Among 12 films that contain cadmium, one with an ionisation energy of 5.29 eV, within 0.05 eV, was sought. Each candidate was calculated in turn with PBEsol in VASP 6.6.1.

Before the search, the band gap of each candidate was already known from earlier calculations:

```
candidate,crystal structure,film,band gap (eV)
MgCdSnO4(010),–,"10 Å, Mg at the surface",1.4
MgCdSeS(11-20),R3m,8.3 Å,2.1
CdHgS2(11-20),–,"8 Å, S at the surface",1.4
Cd2Si2AsP3(11-20),–,"8 Å, As at the surface",0.5
CdBiS2Br(010),C2/m,4.0 Å,2.3
Be4CdSe5(100),I-4m2,3.7 Å,2.1
Al2CdSnSb4(010),Cm,9.0 Å,0.3
Cd5Te4Se(100),I-4m2,9.1 Å,1.3
MgZn2CdS4(11-20),P3m1,7.8 Å,2.4
BeCd4Te3Se2(010),Cm,6.5 Å,1.6
Cd3TeSeS(010),Cm,8.7 Å,1.5
Cd5Se2S3(110),–,"10 Å, Se at the surface",1.4
```

In earlier results for films that contain cadmium, those with a larger band gap mostly also had a higher ionisation energy, and this trend guided the search.

The first calculation, for CdBiS2Br(010), gave an ionisation energy of 6.32 eV. This was too high, so a crystal with a smaller band gap came next: Cd5Te4Se(100), with a band gap of 1.3 eV. It gave 5.32 eV. This crystal met the target of 5.29 eV and was therefore the one sought.